I looked for the pressure at which TiNbPb2O6 (P4/mmm) has a mean nearest-neighbour distance of 2.1424 Å, within 0.0020 Å. The runs used rev-vdW-DF2 in CP2K. Keep in mind that the settings are limited to 0, 2.5, 5 and 10 GPa.

The first run, at 0 GPa, gave 2.1616 Å. So far the value is too high. Since pressure usually brings the atoms closer together, the next setting should be 2.5 GPa. It gives 2.1515 Å. A straight line through the last two runs reaches the target at about 4.8 GPa. The nearest available setting is 5 GPa. It gave 2.1420 Å. This lies within the tolerance of the target. The search took three runs.

The table below lists every run in order.

```
pressure (GPa),mean nearest-neighbour distance (Å)
0,2.1616
2.5,2.1515
5,2.1420
```